We want to know at what biaxial strain in the (0001) plane the maximum zone-centre phonon frequency without LO shift of Li4NCl (R-3m) comes to 618.2 cm⁻¹, give or take 0.5 cm⁻¹. To find out, we run PBEsol in Quantum ESPRESSO. You can pick from -1, -0.5, 0, +0.5 and +1 %, and no other settings are possible for the runs.

The first run, at -1 %, gives 613.9 cm⁻¹. The first run, at the outermost setting, gave a value that is too low. With that, the search can only move in one direction. Next comes 0 %, with a result of 618.4 cm⁻¹. That is close enough to 618.2 cm⁻¹, and the search ends after two runs. Between the runs, an interpolation puts exactly 618.2 cm⁻¹ at roughly -0.044 %.